# The hunt through crystals that contain magnesium for a given minimum direct gap

To find which of 12 crystals that contain magnesium reaches a minimum direct gap of 3.3 eV, to within 0.1 eV, the candidates go through r2SCAN calculations in VASP one at a time.

The following table lists the volume per atom of the candidates, known from earlier calculations.

\begin{tabular}{lrr}
\hline
candidate & structure & volume per atom (Å³) \\
\hline
MgAlNO & Pmc2\_1 & 11.1 \\
Mg3Zn3Al4N8 & C2 & 11.2 \\
MgS & NiAs type & 17.6 \\
MgZnHgTe3 & Cm & 32.5 \\
MgAg2SnS4 & I-42m & 23.8 \\
MgCuP & Pnma & 14.6 \\
KLaMgWO6 & F-43m & 12.3 \\
Mg2GaAgS4 & Pmn2\_1 & 22.1 \\
MgAgF3 & cubic perovskite & 11.9 \\
Mg4TiSiO8 & P3m1 & 10.8 \\
Mg2NbAlO6 & Fm-3m & 10.8 \\
Mg2TeS & R-3m & 21.7 \\
\hline
\end{tabular}

Among crystals that contain magnesium, a larger volume per atom has mostly gone with a smaller minimum direct gap in earlier results, and the search uses this to pick candidates. The first candidate is Mg2TeS, with a minimum direct gap of 1.7 eV. Since the result is too low, the search turns to KLaMgWO6, whose volume per atom is smaller at 12.3 Å³. Its result is 3.1 eV. A straight-line estimate from the last two runs calls for a volume per atom of around 11.0 Å³. Next comes MgAlNO, the nearest remaining candidate at 11.1 Å³, which gives 3.9 eV. That is too high, so the next candidate should have a larger volume per atom: MgAgF3, at 11.9 Å³. It gives 3.2 eV. That matches the target of 3.3 eV within the tolerance, so the search ends with this crystal.